### Crystals of space group P-3m1: search for a given density

Goal: find among 11 crystals of space group P-3m1 a crystal whose density is 5.7 g/cm³, within 0.5 g/cm³. Each candidate was calculated separately with LDA in VASP. The candidates and their already known mean atomic masses were as follows.

| candidate | mean atomic mass (u) |
|---|---|
| CaMg2Te3 | 79 |
| Ta3WN4 | 98 |
| Ir3Si2 | 127 |
| Gd2O3 | 72 |
| Al2InN3 | 35 |
| VCrMo2N4 | 44 |
| InBi2N3 | 96 |
| Ga2TeSe | 87 |
| Mg2SiO4 | 20 |
| SrCd2As2 | 92 |
| CaAl2Si2 | 30 |

Earlier results had shown that, for crystals of space group P-3m1, the mean atomic mass and density mostly rise together, a higher mean atomic mass going with a higher density. This informed the choice.

For Gd2O3, the first candidate, the result was 8.9 g/cm³. The value was above the target. We moved to a lower mean atomic mass and took VCrMo2N4 (44 u), which gave 8.2 g/cm³. This was too high, so a crystal with a lower mean atomic mass came next: Mg2SiO4, whose mean atomic mass is 20 u. It gave 3.3 g/cm³. A linear estimate gave about 32 u for the mean atomic mass. The closest candidate left was CaAl2Si2, with 30 u, and it came out at 2.5 g/cm³. Against the rule of thumb, CaAl2Si2 took the result further from the target. The mean atomic mass alone did not decide it, and we continued. Since the result was too low, we chose Al2InN3, with a higher mean atomic mass (35 u). Its result was 6.1 g/cm³. That matched the target of 5.7 g/cm³, and no further crystals were checked.